### ZrSi3Ge2C2 (R3m) and pressure: a step-by-step search for a wanted mean nearest-neighbour distance

The task is to find the pressure at which ZrSi3Ge2C2 (R3m) has a mean nearest-neighbour distance of 2.087 Å, give or take 0.003 Å. We use PBEsol in VASP 6.6.1 and try one setting after another. Only 0, 2.5, 5 and 10 GPa are available as settings for the runs, and any answer must be chosen from among them.

We begin with a first run at 2.5 GPa, which gives 2.128 Å. Since the result so far is too high and since pressure usually brings the atoms closer together, the sensible next step is 10 GPa. Running it gives 2.088 Å. That result is close enough to the target, 2.087 Å, and the search ends after two runs.